The density of states near the Fermi level of Nb2W2Mo (Cm) depends on the share of Nb replaced by Zr. Runs with vdW-DF-C09 in SIESTA 5.4.2 are used to find where it comes to 0.627 states/eV per atom, within 0.010 states/eV per atom. The geometries are those obtained by relaxing each crystal with r2SCAN. Runs can only be done at 0, 10, 16.67 and 25 %. Nothing in between is available.

At 10 %, the first calculation yields 0.583 states/eV per atom.

This is too low, and a single run does not show which way to go. A second run at 16.67 % gives 0.655 states/eV per atom.

The search ends without a setting inside the tolerance. 0.627 states/eV per atom falls between the results for 10 % and 16.67 %. Closest: 16.67 %, with 0.655 states/eV per atom. Interpolating linearly between the two gives roughly 14.1 %.